### Lattice parameter a of AlGa3O6 (Cm) as a function of pressure

For AlGa3O6 (Cm), the pressure is sought that gives a lattice parameter a of 11.882 Å to within 0.020 Å. Each setting is evaluated with PET-OMAD-S+D3(BJ) in UPET. Calculations are available only at 0, 2.5, 5, 7.5 and 10 GPa, so the question can be answered only for these settings.

Starting at 7.5 GPa, the calculation returns 11.815 Å. It is known that pressure usually shortens the lattice parameters. With the current value too low, the search therefore continues at 2.5 GPa, where the result is 11.972 Å. Drawing a straight line through the two most recent results puts the target near 5.4 GPa. The closest setting that can be used, 5 GPa, yields 11.896 Å. This lies within the tolerance, and the search ends.